The task is to find the biaxial strain in the (001) plane at which Cu4HN (P-43m) has a minimum optical phonon frequency of 43 cm⁻¹, to within 1 cm⁻¹. I use PBEsol in VASP 6.6.1 for the runs. The available settings are -2.4, -1.2, 0, +1.2 and +2.4 %. I cannot run the calculation at any other value.

The run at 0 % comes first and gives 60 cm⁻¹. That is too high, and one run does not tell me which way to go, so I make a second run at -2.4 %. It gives 66 cm⁻¹. Since the result moved away from the target, I go the other way, to +2.4 %, and get 43 cm⁻¹. That is within the tolerance, so the search stops here.